**Screening crystals of space group Cm for a chosen formation energy**

Target: a formation energy of -1.025 eV/atom, with a tolerance of 0.080 eV/atom, from a pool of 9 crystals of space group Cm. We calculate candidates one by one with PBEsol in Quantum ESPRESSO.

For each candidate, the volume per atom is already known from earlier calculations, as listed here.

| candidate | volume per atom (Å³) |
|---|---|
| TaNb3N5 | 11.0 |
| Ga3In3AsP5 | 23.1 |
| GaB3P4 | 13.4 |
| ScAl3N4 | 11.3 |
| Li3AlGaInO6 | 9.3 |
| In2SiGeO7 | 12.4 |
| AlInAuAs3 | 24.9 |
| Y2HfSiO7 | 14.4 |
| Ta3Nb3CN5 | 10.5 |

For crystals of space group Cm, earlier results point to a pattern: when the volume per atom is larger, the formation energy is mostly higher as well. We choose candidates with that in mind.

First up is Y2HfSiO7, which gives -3.428 eV/atom. Below the target, so a larger volume per atom is next: AlInAuAs3 with 24.9 Å³. Result: -0.036 eV/atom. A linear estimate through the last two points suggests a volume per atom near 21.8 Å³. Ga3In3AsP5, with 23.1 Å³, is the nearest candidate left, and it gives -0.254 eV/atom. So here is where the search ends. Going by the results so far and the rule we searched with, the crystal we want should have a volume per atom between 14.4 Å³ and 23.1 Å³. None of the untried candidates falls in that window. The closest we got was Ga3In3AsP5, at -0.254 eV/atom.